# Locating the strain along [0001] under uniaxial stress at which Cu2TeSe (P-6m2) attains a prescribed transverse strain

This section follows a search for the strain along [0001] under uniaxial stress that gives Cu2TeSe (P-6m2) a transverse strain of 0.28 %, within 0.06 %, the transverse strain being calculated with PBE in the unnamed code. Only the settings -1.6, -0.8, +0.8 and +1.6 % are open to calculation, which means that the value in question has to be located within this fixed set.

The first run, at +0.8 %, gives −0.28 %. It is known that a crystal that is stretched in one direction usually shrinks across it. With the current value too low, this fixes the side on which the search must continue, and the run with −1.6 % returned 0.60 %.

A linear estimate from the last two results places the target at about −0.73 %, so the next run is made at −0.8 %, the closest setting available, and gives 0.30 %. This meets the target 0.28 % within the tolerance, which concludes the search after three runs.

A complete record of the runs, listed in the order of their execution, is given in the table below.

| strain (%) | transverse strain (%) |
|---|---|
| 0.8 | −0.28 |
| −1.6 | 0.60 |
| −0.8 | 0.30 |